At what pressure does NbAl4Mo (F222) reach a density of 5.27 g/cm³, within 0.03 g/cm³? Calculations with PBE in VASP 6.6.1 can answer that, as follows. The set of settings is fixed at 0, 5, 10 and 15 GPa, and runs outside that set are not possible.

The first calculation is at 10 GPa and yields 5.44 g/cm³. The value so far is too high. Since pressure raises the density, the next setting to try is 0 GPa, which gives 5.09 g/cm³.

A linear estimate based on the last two runs suggests 5.1 GPa. The closest setting is 5 GPa, and the calculation there gives 5.28 g/cm³. That counts as a match for the target, and the search is finished after three runs.